The question addressed here is at which biaxial strain in the (0001) plane the phonon-limited resistivity at 300 K of Ta2C (CdI2 type) reaches 14.8 μΩ cm, within 0.1 μΩ cm, and it is answered by PBEsol calculations in the unnamed code. Calculations are available only at -3.6, -2.4, -1.2 and 0 %, so the answer can be given only in terms of these settings.

The search begins at -3.6 %, where the calculation yields 12.7 μΩ cm. With the first run at one end of the range producing a value that was too low, only settings lying on one side were left to examine. Of these, -2.4 % came next, and the result was 13.7 μΩ cm. A linear estimate from the two latest runs gives about -1.1 % for the target, and the nearest available setting, -1.2 %, produces 14.3 μΩ cm. A linear estimate based on the last two runs puts the target near -0.2 %. Since the closest setting available is 0 %, the run is made there, with a result of 14.8 μΩ cm. This lies within the tolerance of the target, and the search therefore ends here.

The runs described above are collected in the table below, in the order in which they were carried out.

| strain (%) | resistivity from phonons at 300 K (μΩ cm) |
|---|---|
| -3.6 | 12.7 |
| -2.4 | 13.7 |
| -1.2 | 14.3 |
| 0 | 14.8 |